This search looks for the biaxial strain in the (001) plane that gives HfN (rock salt) a strain normal to the plane of −1.116 %, allowing 0.100 %. All runs are done in VASP 6.6.1 with LDA. Runs are possible only at the following settings: -3, -1.5, +1.5 and +3 %.

The search starts at −1.5 %, which gives 0.522 %.
So far the result is too high. It is known that a crystal that is stretched in a plane usually gets thinner across it. The next setting is therefore +1.5 %, and it yields −0.533 %.
A straight line through the last two runs reaches the target at about +3.2 %. The nearest available setting is +3 %, which gives −1.106 %.
With this result inside the tolerance of the target, the search is complete.